# Adjusting the pressure to reach a target band gap in TiSnO3 (Amm2)

Using PBEsol in VASP, I searched for the pressure at which the band gap of TiSnO3 (Amm2) equals 0.911 eV, within a tolerance of 0.010 eV. The calculations can only be carried out at 0, 2.5, 5 and 10 GPa, so the answer is limited to these settings.

The calculation at 0 GPa, the first of the series, gave 1.181 eV. With the extreme setting of the first run giving too high a result, every remaining candidate lay on a single side of it. Of these, 5 GPa was tried next, and the calculation returned 1.012 eV. On a straight line through the two latest runs, the target falls at about 8.0 GPa. The run at 10 GPa, the closest available, gave 0.905 eV. With this result the target is met within the tolerance, after three runs.